The task is to find the biaxial strain in the (001) plane at which ZrO2 (P4_2/nmc) has a band gap of 3.592 eV, to within 0.050 eV. The calculations use PBEsol in FLEUR. Only -2.4, -1.2, 0, +1.2 and +2.4 % can be chosen as settings for a run.

We start at 0 % and obtain 3.982 eV. Too high. With only one point we do not yet know which way to move, so we run at −2.4 % and get 4.120 eV. That step took us the wrong way. At +1.2 %, on the opposite side, the result is 3.735 eV. Drawing a straight line through the last two points, we expect the target at about +2.5 %. At +2.4 %, the nearest setting we can use, the result is 3.494 eV. Neither +1.2 % nor +2.4 % comes within the tolerance, although the target of 3.592 eV lies between their results. The closest is +2.4 %, with 3.494 eV. A straight line between the two results reaches 3.592 eV at about +1.9 %.

Here are the runs from this section once more, in the order in which they were done.

| strain (%) | band gap (eV) |
|---|---|
| 0 | 3.982 |
| −2.4 | 4.120 |
| 1.2 | 3.735 |
| 2.4 | 3.494 |